## Finding the strain along [110] under uniaxial stress that gives Si5Ge3 (P-43m) a chosen minimum direct gap

The question now is at which strain along [110] under uniaxial stress the minimum direct gap of Si5Ge3 (P-43m) reaches 1.098 eV, to within 0.020 eV. I answer it with r2SCANh calculations in VASP. The geometries used here come from an earlier relaxation with PBEsol, which is a different method. My calculations are limited to the following settings: -2.25, -1.5, -0.75 and 0 %.

At −2.25 % I obtain 0.886 eV. Since the first run sat at the edge of the range and fell short, I can only move in one direction. I take −0.75 % and obtain 1.060 eV. The value moved towards the target without reaching it, so I go further, to 0 %. It gives 1.141 eV. I cannot reach 1.098 eV with the settings available. The neighbours −0.75 % and 0 % bracket it without either being within the tolerance. My best choice is −0.75 %, with 1.060 eV, and a straight line between the two results suggests about −0.40 %.

The table below lists all the runs I have just described, in the order in which I made them.

<table>
<tr><th>strain (%)</th><th>minimum direct gap (eV)</th></tr>
<tr><td>−2.25</td><td>0.886</td></tr>
<tr><td>−0.75</td><td>1.060</td></tr>
<tr><td>0</td><td>1.141</td></tr>
</table>